The question is at which pressure the lattice parameter a of Mo (bcc) comes to 3.0465 Å, within 0.0060 Å. The runs use PET-MAD-S 1.6 in UPET. Only the settings 0, 5, 10 and 20 GPa can be computed.

At 0 GPa, the first run gives 3.1621 Å. Result so far: too high. From physics, pressure usually shortens the lattice parameters. The search therefore continues with 5 GPa, which gives 3.1322 Å. From the last two runs, a straight line puts the target at about 19.3 GPa. At 20 GPa, the closest setting, the run gives 3.0491 Å. The target 3.0465 Å is met within the tolerance. The search ends here.